## Selecting one of the crystals that contain lanthanum by its formation energy

One at a time, candidates from 11 crystals that contain lanthanum are calculated with SevenNet-0 in SevenNet, until one shows a formation energy of −3.1769 eV/atom within 0.1000 eV/atom. The following values of mean nearest-neighbour distance come from earlier calculations on the candidates.

| candidate | mean nearest-neighbour distance (Å) |
|---|---|
| LaSc2Al2Bi3O12 (P-4) | 2.0401 |
| LaMnAs (P4/nmm) | 2.7340 |
| RbLaHf2O6 (Amm2) | 2.2060 |
| LiLaTi2O6 (Amm2) | 1.9634 |
| Ba2LaTaO6 (R-3) | 2.2077 |
| LaY5Al2O12 (Cm) | 2.0114 |
| SrLa2Hf3O9 (P-3m1) | 2.2352 |
| LaInAg2Se2O2 (P4mm) | 2.5165 |
| LaTiAl2O6 (P4/mmm) | 1.9866 |
| LaTe (rock salt) | 3.2446 |
| LaScAl4 (Pmma) | 2.8833 |

Among crystals that contain lanthanum, a larger mean nearest-neighbour distance has mostly gone with a higher formation energy in earlier results, and the search uses this as a guide.

The search starts with RbLaHf2O6, whose formation energy comes out as −3.3071 eV/atom.

The result is below the target. The next candidate, SrLa2Hf3O9, has a larger mean nearest-neighbour distance of 2.2352 Å and gives −3.2497 eV/atom.

This crystal is the one that was looked for, so the search ends after two runs.